### What biaxial strain in the (001) plane gives YNiSb (half-Heusler) the wanted mean nearest-neighbour distance

For YNiSb (half-Heusler) I look for the biaxial strain in the (001) plane that brings the mean nearest-neighbour distance to 2.7362 Å, give or take 0.0020 Å, using PBEsol in Quantum ESPRESSO. My calculations are restricted to -1.6, -0.8, 0, +0.8 and +1.6 %, so the answer has to come from those runs.

First run at 0 %: 2.7136 Å. The last result is too low, and stretching a crystal usually moves its atoms apart. I therefore chose +1.6 % as the next setting. Result: 2.7373 Å.

That is within the tolerance, so I stop here after two runs. Interpolated between the runs, the value would be exactly 2.7362 Å at roughly +1.526 %.